The aim is to find the strain along [0001] under uniaxial stress giving Zn2SeS (R3m) a minimum direct gap of 1.687 eV, accurate to 0.006 eV. Each run is a revPBE calculation in Quantum ESPRESSO. Structures were not relaxed in these runs but taken from a prior relaxation with PBEsol. We can run calculations at -0.8, 0, +0.8 and +1.6 % and at no other settings.

Starting at 0 %, the result is 1.651 eV. The value is too low, but one run alone does not tell us which way to move. A second run at +0.8 % gives 1.610 eV.

From a straight line through the last two runs, the target should lie near −0.70 %. A run at −0.8 %, the nearest setting on offer, gives 1.687 eV. The result lies within the tolerance, which ends the search after three runs.